Task: find the pressure at which the density of K3Sb (P6_3/mmc) reached 2.91 g/cm³, within 0.03 g/cm³. Calculations were run with vdW-DF-cx in SIESTA. Settings available for the runs: 0, 1.5, 3 and 4.5 GPa. Nothing in between could be run.

The series began at 0 GPa, with a result of 2.35 g/cm³. Result too low. Because pressure raises the density, the search moved to 3 GPa, which returned 2.76 g/cm³. The last two results, joined by a straight line, put the target near 4.1 GPa. The next run was at 4.5 GPa, the closest available, and gave 2.92 g/cm³. The search ended here, since the result was inside the tolerance. Total: three runs.